# Which biaxial strain in the (001) plane gives Cd6SeS5 (Cm) the mean nearest-neighbour distance we want?

At which biaxial strain in the (001) plane does the mean nearest-neighbour distance of Cd6SeS5 (Cm) reach 2.554 Å, to within 0.001 Å? Calculations with Stillinger-Weber in LAMMPS 22 Jul 2025 can answer that. The search is confined to 0, +1, +2 and +3 %, as these are the only settings at which runs can be made.

A first calculation is made at +1 %. It returns 2.540 Å. The result so far is too low, and physics points the way: stretching a crystal usually moves its atoms apart. Moving accordingly to +2 % gives 2.548 Å. Drawing a straight line through the last two results points to roughly +2.7 %. The closest setting on offer, +3 %, yields 2.555 Å. With that, the target of 2.554 Å is met within the tolerance after three runs.